**Step by step: matching a target band gap among crystals that contain lithium**

We have 10 crystals that contain lithium, and we want to find one with a band gap of 1.819 eV, within 0.100 eV. The band gap is calculated with PBE0@PBE in GPAW 26.7.0, one candidate at a time. The atomic positions and cell shapes come from an earlier relaxation with PBEsol. The table below lists the mean atomic mass of each candidate, which is already known:

| candidate | mean atomic mass (u) |
|---|---|
| LiBeP (P4/nmm) | 15.64 |
| LiNbO3 (R3c) | 29.57 |
| LiO (P6_3/mmc) | 11.47 |
| Rb2LiRhCl6 (P-3m1) | 49.35 |
| NaLiS (P4/nmm) | 20.66 |
| Li2TaNbO6 (I4mm) | 38.37 |
| LiMgBi (half-Heusler) | 80.08 |
| LiAlO2 (R-3m) | 16.48 |
| CsLiO (Cmcm) | 51.95 |
| LiNO2 (Imm2) | 13.24 |

When we choose among the candidates, a pattern from earlier results helps. In crystals that contain lithium, those with a higher mean atomic mass mostly have a smaller band gap.

1. We start with LiO, whose band gap comes out as 5.206 eV.
2. The result is above the target. Moving to a higher mean atomic mass leads to CsLiO, whose mean atomic mass is 51.95 u. The calculation gives 3.748 eV.
3. Since the value exceeds the target, the next candidate should have a higher mean atomic mass. The calculation for LiMgBi, whose mean atomic mass is 80.08 u, gives 1.761 eV.

This falls within the tolerance, so the search is complete after three runs, and this crystal is our answer.